Which strain along [001] under uniaxial stress gives Ga2AsP (Cm) a uniaxial stress of 0.822 GPa, within 0.200 GPa? Runs with PBEsol in VASP settle this. We may carry out runs at -1.6, -0.8, +0.8 and +1.6 % and at no intermediate or additional settings.

We start at -1.6 % and obtain -1.666 GPa. At present the value is too low. It is known that more stretching needs more tensile stress, so the search moves to -0.8 %. This gives -0.838 GPa. A linear estimate from the last two runs puts the target near +0.80 %. We take the closest setting, +0.8 %, and obtain 0.839 GPa. That is close enough to the target, so we stop here.